Search over the strain along [001] under uniaxial stress for FeSe2 (Pnnm), target minimum direct gap 0.87 eV, tolerance 0.01 eV. Method PBEsol, program VASP. Available settings for the runs: -2, -1, 0, +1 and +2 %. No other values can be run.

Initial setting +2 %. Result: 0.93 eV.

The starting setting was the end of the available range, and its value was too high. The search can move in one direction only. Next: 0 %, giving 0.90 eV.

From a linear estimate through the last two points, the target lies at about −2.0 %. The nearest setting available is −2 %, which gives 0.83 eV.

A linear estimate gives about −0.9 %. Run at −1 %, nearest possible: 0.87 eV.

The target was 0.87 eV, and this result is within tolerance. Done.